### Which of the films with (11-20) faces has the wanted electron affinity

This entry looks for an electron affinity of 4.617 eV, to within 0.100 eV, among 11 films with (11-20) faces, calculating one candidate at a time with HSE03 in VASP. Relaxation of the structures was done separately, with PBE, ahead of these runs.

Band gaps for each candidate, from earlier calculations:

| candidate | crystal structure | film | band gap (eV) |
|---|---|---|---|
| HgCdSe2(11-20) | – | 9 Å, Se at the surface | 1.647 |
| Be3Se2O(11-20) | – | 11 Å, O at the surface | 3.939 |
| ZnCdTeSe(11-20) | P3m1 | 8.7 Å | 2.124 |
| CdHgTeSe(11-20) | – | 9 Å, Te at the surface | 1.719 |
| GaInAs2(11-20) | P3m1 | 4.2 Å | 2.244 |
| Hg2SeS(11-20) | P3m1 | 8.7 Å | 1.437 |
| Al5As2P3(11-20) | R3m | 7.9 Å | 1.788 |
| SiC2(11-20) | P3m1 | 5.9 Å | 0.798 |
| SiC(11-20) | P-6m2 | 6.2 Å | 1.233 |
| LaAuO2(11-20) | R-3m | 3.9 Å | 4.001 |
| SnPb2TeS2(11-20) | P3m1 | 6.5 Å | 0.755 |

Among films with (11-20) faces, a larger band gap has mostly gone with a smaller electron affinity in earlier results, so the choice is made with that in mind.

A first calculation on LaAuO2(11-20) returns 1.720 eV. The result lies below the target, so the search moves to a smaller band gap. SiC2(11-20), at 0.798 eV, gives 4.561 eV. That matches the target within tolerance, and the search ends with this crystal.